Finding the strain along [100] under uniaxial stress that gives OsSb2 (Pnnm) a chosen volume per atom

At which strain along [100] under uniaxial stress does the volume per atom of OsSb2 (Pnnm) come to 22.07 Å³, within 0.01 Å³? The following runs with PET-OMat-S in UPET settle this. The available settings are -2, -1, 0, +1 and +2 %. Calculations at any other setting cannot be requested.

The search begins with a run at +1 %, which gives 22.20 Å³. The next run uses 0 %. It was chosen because the value so far is too high and because stretching a crystal usually gives it more volume. The result is 22.13 Å³.

A linear estimate based on the last two runs points to about -0.9 %. At -1 %, the closest setting available, we obtain 22.07 Å³. With that, the target is reached within the tolerance and the workflow stops.